**Finding the biaxial strain in the (0001) plane that gives NbS (NiAs type) a chosen volume per atom**

The aim is to find the biaxial strain in the (0001) plane at which NbS (NiAs type) has a volume per atom of 15.97 Å³, within 0.03 Å³. The runs use r2SCAN in VASP 6.6.1. Calculations are available only at 0, +1, +2 and +3 %.

At +1 %, the first result is 15.76 Å³. The last result was too low. In general, stretching a crystal usually gives it more volume. This led to +3 % as the next setting, with a result of 16.16 Å³.

By a linear estimate, the target lies at about +2.1 %. The run is made at +2 %, the nearest possible setting. It yields 15.96 Å³. This is close enough to the target. The search took three runs in all.

The following table summarizes the runs. Their order is the order in which they were made.

```
strain (%)  volume per atom (Å³)
1                          15.76
3                          16.16
2                          15.96
```